Problem: find a crystal among 10 crystals that contain selenium with a Fermi velocity of 3.031 ×10⁵ m/s, within 0.200 ×10⁵ m/s. Method: calculate the Fermi velocity with PBEsol in GPAW 26.7.0, candidate by candidate.

For each candidate the mean nearest-neighbour distance is already known from earlier calculations:

| candidate | mean nearest-neighbour distance (Å) |
|---|---|
| CrFeTeSe (P3m1) | 2.52 |
| GaAuTeSe (R3m) | 2.51 |
| TiTlSeO (Pmm2) | 2.31 |
| YBiTeSe (R3m) | 2.97 |
| CdPbSe2 (P4/mmm) | 2.93 |
| CoPdSeO (R3m) | 2.06 |
| CuSe (rock salt) | 2.53 |
| NiSe (NiAs type) | 2.46 |
| PdTeSe (P3m1) | 2.60 |
| Ga2TeSe (R-3m) | 2.78 |

The choice is guided by earlier results for crystals that contain selenium, in which a larger mean nearest-neighbour distance mostly comes with a higher Fermi velocity.

We begin with CoPdSeO. Its Fermi velocity comes out as 1.978 ×10⁵ m/s. The value falls short of the target, which points to a crystal with a larger mean nearest-neighbour distance. TiTlSeO has 2.31 Å, and its calculation gives 3.112 ×10⁵ m/s. Since this result lies within the tolerance, this crystal is the one sought.